Which biaxial strain in its plane sets the film height of Pt3TeSe3S2 (single layer) to a given value

Calculations with PBEsol in SIESTA 5.4.2 were used to find the biaxial strain in its plane at which the film height of Pt3TeSe3S2 (single layer) is 2.999 Å, within 0.009 Å. Only -2, -1, 0, +1 and +2 % can be run, and nothing in between.

First run, at 0 %: 2.908 Å.

Below the target, and one run cannot tell which way to move. At +1 %: 2.862 Å.

Fitting a line through the last two results puts the target near −2.0 %. I ran the nearest setting, −2 %: 3.005 Å.

This meets the target within the tolerance. Total: three runs.

The full list of runs, in order of execution:

```
strain (%),height (Å)
0,2.908
1,2.862
-2,3.005
```